## Search over thickness of a film with (11-20) faces for a set mean nearest-neighbour distance of CdHgS2 (R3m)

Target: a mean nearest-neighbour distance of 2.4800 Å for CdHgS2 (R3m), within 0.0020 Å. To get there, the thickness of a film with (11-20) faces is changed and each run is calculated in the unnamed plane-wave code with PBE. Calculations are limited to 4.2, 6.3, 8.4 and 10.5 Å.

The first setting tried is 10.5 Å, which gives 2.5260 Å. With the first run at the end of the range and the result too high, the search can only go one way. 8.4 Å comes next and gives 2.5054 Å. Not yet at the target, though the trend is right. At 6.3 Å the result is 2.5036 Å. The last step went the right way but not far enough. Further on, at 4.2 Å, the value is 2.4809 Å. Target reached, and the search ends after four runs.

The table gives every run from this search, in order of execution.

| thickness (Å) | mean nearest-neighbour distance (Å) |
|---|---|
| 10.5 | 2.5260 |
| 8.4 | 2.5054 |
| 6.3 | 2.5036 |
| 4.2 | 2.4809 |